**Pressure needed for a chosen density in NaBiS2 (R-3m)**

At which pressure does the density of NaBiS2 (R-3m) reach 5.449 g/cm³, within 0.020 g/cm³? Calculations with PBE+D3 in CP2K 2026.2 are used to find out. The available settings are limited to 0, 1.5, 3 and 4.5 GPa.

The first run, at 0 GPa, gives 5.107 g/cm³.

The current value is too low. It is known that pressure raises the density, so 1.5 GPa is the sensible next setting. It gives 5.282 g/cm³.

Drawing a straight line through the last two results puts the target near 2.9 GPa. We run the nearest available setting, 3 GPa, and get 5.438 g/cm³.

Close enough to 5.449 g/cm³, so no further runs are needed.